One by one, 9 crystals that contain lanthanum are calculated with PBEsol in VASP 6.6.1, with the goal of finding a formation energy of -0.4608 eV/atom within 0.1000 eV/atom.

Earlier calculations give the volume per atom of each candidate, as listed in the following table.

| candidate | structure | volume per atom (Å³) |
|---|---|---|
| La2Zn3Ni4Ge3 | P6/mmm | 16.026 |
| LaMg2Pt9 | R-3m | 17.569 |
| NaLaHfSnO6 | I-4 | 12.970 |
| La3Hg | P6_3/mmc | 29.755 |
| La2Ga4NiPd | Amm2 | 19.943 |
| LaYSc3BiO9 | Cm | 13.042 |
| K2La2BiSb | Pmm2 | 35.555 |
| La2SO2 | P-3m1 | 19.192 |
| LaZn2 | Imma | 21.142 |

The choice of candidates is guided by earlier results for crystals that contain lanthanum, in which a larger volume per atom usually came with a higher formation energy.

The search starts with La2SO2, whose formation energy is found to be -3.2494 eV/atom.

This is too low, so a crystal with a larger volume per atom is chosen next: K2La2BiSb, with a volume per atom of 35.555 Å³. It gives -0.4478 eV/atom.

The search thus ends with this crystal, which matches the target of -0.4608 eV/atom within the tolerance. In total it took two runs.